The aim is to find the pressure at which the density of IrSn2 (fluorite) reaches 11.47 g/cm³, to within 0.02 g/cm³. This is answered with PBEsol calculations in VASP. It should be borne in mind that the workflow permits runs at 0, 1, 2 and 4 GPa alone.

Run one is made at 0 GPa and gives 11.15 g/cm³.

It is known that pressure raises the density. With the present value too low, the search therefore moves to 2 GPa, which returns 11.32 g/cm³.

Fitting a straight line to the last two results puts the target at roughly 3.8 GPa. The closest setting that can be used is 4 GPa, and it gives 11.47 g/cm³.

This falls within tolerance, so the search is complete after three runs.